### Crystals that contain platinum: screening by density

Target: a density of 7.69 g/cm³ (within 0.07 g/cm³) among 8 crystals that contain platinum. Candidates are calculated one at a time with r2SCAN+rVV10 using the unnamed plane-wave code.

The candidates and their mean atomic masses, known in advance:

\begin{tabular}{lr}
\hline
candidate & mean atomic mass (u) \\
\hline
PtSe2 (P6\_3/mmc) & 117.7 \\
PtSe2 (2H-MoS2 type) & 117.7 \\
PtS2 (CdI2 type) & 86.4 \\
BaPtSb (P-6m2) & 151.4 \\
PtSe2 (CdI2 type) & 117.7 \\
PtS2 (P6\_3mc) & 86.4 \\
PtS2 (R3m) & 86.4 \\
TiPtF6 (R-3m) & 44.6 \\
\hline
\end{tabular}

Among crystals that contain platinum, a higher mean atomic mass has mostly gone with a higher density in earlier results. The choice of the next candidate relies on this, within crystals that contain platinum only.

PtSe2 (P6_3/mmc) comes first and gives 9.30 g/cm³.

Above target, so a lower mean atomic mass is needed. TiPtF6, at 44.6 u, gives 6.84 g/cm³.

Below target, so a higher mean atomic mass is needed. PtS2 (CdI2 type), at 86.4 u, gives 7.68 g/cm³.

The search stops here, since this crystal meets the target. Total: three runs.